**A search over the share of Ga replaced by Al for a chosen lattice parameter a of ScGaO3 (R32)**

For ScGaO3 (R32), the goal is a lattice parameter a of 5.133 Å within 0.005 Å, and SevenNet-l3i5 calculations in SevenNet are used to find the share of Ga replaced by Al that achieves it. Because the runs could be performed only at 0, 25, 50, 75 and 100 %, the search for the wanted value is restricted to these settings.

We begin at 0 %, which yields 5.208 Å.

With the first run at a limit of the range and its value too high, the search could move in one direction only. It turned next to 25 %, and the result was 5.182 Å.

A straight line through the last two runs reaches the target at about 72 %. The nearest available setting is 75 %, which gives 5.133 Å.

This lies within the tolerance, so the search ends here.

The following table summarizes each of the runs described above, listed in the order they were made.

\begin{tabular}{lr}
\hline
share replaced (\%) & a (Å) \\
\hline
0 & 5.208 \\
25 & 5.182 \\
75 & 5.133 \\
\hline
\end{tabular}